This search covers 10 crystals of space group P3m1, and the aim is a basal-plane lattice thermal conductivity at 300 K of 21.1 W/(m K) within 1.0 W/(m K). Candidates are calculated one by one with PET-OMat-S in UPET.

Listed below is the Debye temperature of every candidate, as obtained in earlier calculations.

| candidate | elastic Debye temperature (K) |
|---|---|
| CaMg2AsP | 422.93 |
| ZnCdSeS | 237.19 |
| Al2InAsP2 | 373.94 |
| Mg2ZnCdTe4 | 180.89 |
| Zn2Cd2Te3Se | 180.29 |
| AlGa2Sb2P | 292.77 |
| Al3GaIn2N6 | 587.86 |
| AlIn5Sb3As3 | 208.09 |
| MgZnSe2 | 249.49 |
| In6SbP5 | 256.38 |

For crystals of space group P3m1, earlier results point to a link: a higher Debye temperature usually comes with a higher basal-plane lattice thermal conductivity at 300 K. The search uses this as a guide.

1. For Mg2ZnCdTe4, the first candidate, the basal-plane lattice thermal conductivity at 300 K comes out as 4.4 W/(m K).
2. With the result too low, AlGa2Sb2P is chosen for its higher Debye temperature of 292.77 K. It yields 16.6 W/(m K).
3. The last two results, joined by a straight line, point to a Debye temperature near 334.04 K. Next is Al2InAsP2, whose Debye temperature of 373.94 K is closest, and it gives 35.1 W/(m K).

Based on the results so far and the selection rule, the crystal sought should have a Debye temperature between 292.77 K and 373.94 K. None of the candidates not yet tried lies there, so the search closes after three runs without a match. The closest computed value belonged to AlGa2Sb2P: 16.6 W/(m K).